Calculations with PET-MAD-S 1.6, performed in UPET, are used to determine the strain along [1-100] under uniaxial stress at which the volume per atom of ZrTaWC3 (P-3m1) equals 11.357 Å³ to within 0.007 Å³. Calculations are available only at the following settings: -2.4, -1.6, -0.8 and 0 %.

The search begins at −1.6 %, where the result is 11.342 Å³.

The result up to this point is too low. Given that stretching a crystal usually gives it more volume, the setting 0 % is examined next. It gives 11.417 Å³.

The target lies between the results at −1.6 % and 0 %, so the next run is made at −0.8 %, between the two. It gives 11.379 Å³.

The settings −1.6 % and −0.8 % are neighbours, and the target of 11.357 Å³ lies between their results, but neither result is within the tolerance. The closer of the two is −1.6 %, with 11.342 Å³. A linear interpolation between them reaches the target at about −1.28 %.